The aim of this numerical experiment is to find, among 8 crystals that contain germanium, one whose shear modulus is 123.4 GPa within 4.0 GPa. The shear modulus is calculated with PET-MAD-S 1.6 in UPET, one candidate at a time.

Values of the volume per atom from earlier calculations are available for all candidates and are listed below.

```
candidate,structure,volume per atom (Å³)
ZrHfSiGeO8,P-1,10.58
In4GeSb2Se,I-42m,32.17
Si9GeSn2,Fmm2,23.78
Si6GeSn,Cm,22.11
Si12Ge3Sn,R3m,21.44
GeSn,wurtzite,29.05
Ge2PbTe3,P-3m1,29.41
Zr4SiGe7,Cm,18.16
```

Among crystals that contain germanium, a larger volume per atom has in earlier results mostly gone together with a lower shear modulus. The search uses this to decide which candidate to try.

We begin with Si6GeSn, and the calculation gives 46.8 GPa. Because the last result is too low, we move to ZrHfSiGeO8, whose volume per atom of 10.58 Å³ is smaller. The calculation yields 132.0 GPa. To bring the value down toward the target, a crystal with a larger volume per atom is chosen next: Zr4SiGe7, at 18.16 Å³, which gives 70.5 GPa. In total, three runs were carried out, and the search ends without locating the wanted crystal. From the trend in the results and the guiding rule, its volume per atom ought to lie between 10.58 Å³ and 18.16 Å³, but the remaining candidates all fall outside this window. The nearest value found belongs to ZrHfSiGeO8 and amounts to 132.0 GPa.